**Matching a target formation energy within a set of crystals that contain scandium**

The task is to find, among 11 crystals that contain scandium, a crystal with a formation energy of -2.740 eV/atom within 0.090 eV/atom. We calculate one candidate after another with r2SCAN, using VASP 6.6.1.

Earlier calculations give the mean nearest-neighbour distance of each candidate, as listed below.

| candidate | structure | mean nearest-neighbour distance (Å) |
|---|---|---|
| Sc3CoC4 | Immm | 1.8709 |
| ScTaO4 | P2_1/c | 1.9938 |
| ScGaN2 | C2/m | 2.1390 |
| Sc2Al | P6_3/mmc | 2.9111 |
| Y2Sc2InN5 | Immm | 2.3099 |
| Sc5AlN6 | P2/m | 2.1971 |
| ScIn2N3 | P-3m1 | 2.2957 |
| BaSc2FeO6 | R-3 | 2.0129 |
| ScAlCd4O7 | P6_3/mmc | 2.0806 |
| LiScGe | P6_3mc | 2.6067 |
| ScZrInC | P-6m2 | 2.5187 |

Earlier results for crystals that contain scandium show that those with a larger mean nearest-neighbour distance mostly have a higher formation energy. I use this to guide the choice. Our first calculation treats ScIn2N3 and gives a formation energy of -0.693 eV/atom. Because the result is too high, we move to a smaller mean nearest-neighbour distance and choose ScTaO4 (1.9938 Å). Its result is -3.485 eV/atom. We fit a straight line to the last two results and obtain a mean nearest-neighbour distance of about 2.0744 Å for the target. The closest remaining candidate, ScAlCd4O7 with 2.0806 Å, gives -2.035 eV/atom. The last two results suggest, by a straight line, a mean nearest-neighbour distance of about 2.0384 Å for the target. Among the candidates left, BaSc2FeO6 (2.0129 Å) is nearest, and its result is -2.775 eV/atom. That is close enough to -2.740 eV/atom, and the search ends with this crystal.